**The effective electron mass across crystals that contain gallium: finding a match to a target**

We have 10 crystals that contain gallium and want one with an effective electron mass of 0.203 mₑ, give or take 0.005 mₑ. The effective electron mass is obtained from TASK calculations in GPAW 26.7.0, for one candidate after another. Structural relaxation was carried out earlier with PBE and not repeated for these calculations.

The following table collects the minimum direct gap of the candidates, as found in earlier calculations.

```json
[
  {"candidate": "GaP", "structure": "wurtzite", "minimum direct gap (eV)": 2.2},
  {"candidate": "Ga2InP3", "structure": "R3", "minimum direct gap (eV)": 1.8},
  {"candidate": "Ga4As3P", "structure": "I-42m", "minimum direct gap (eV)": 1.6},
  {"candidate": "GaAlN2", "structure": "P3m1", "minimum direct gap (eV)": 4.0},
  {"candidate": "GaAlP2", "structure": "P-4m2", "minimum direct gap (eV)": 2.6},
  {"candidate": "Ga4As3P", "structure": "P3m1", "minimum direct gap (eV)": 1.5},
  {"candidate": "GaAlSb2", "structure": "P-4m2", "minimum direct gap (eV)": 1.2},
  {"candidate": "GaAlAs2", "structure": "P-4m2", "minimum direct gap (eV)": 2.0},
  {"candidate": "AlGa2In2N5", "structure": "C222_1", "minimum direct gap (eV)": 1.5},
  {"candidate": "GaAlN2", "structure": "P-4m2", "minimum direct gap (eV)": 3.9}
]
```

We choose with a rule drawn from earlier results for crystals that contain gallium: a larger minimum direct gap mostly means a larger effective electron mass.

The first candidate is AlGa2In2N5, with an effective electron mass of 0.167 mₑ. The value is below the target, so we turn to a crystal with a larger minimum direct gap. For GaAlAs2, at 2.0 eV, the result is 0.170 mₑ. Since this falls short, we choose a candidate with a larger minimum direct gap, namely GaP (2.2 eV). Its result is 0.201 mₑ. The result for GaP, 0.201 mₑ, lies within the tolerance, so we stop here.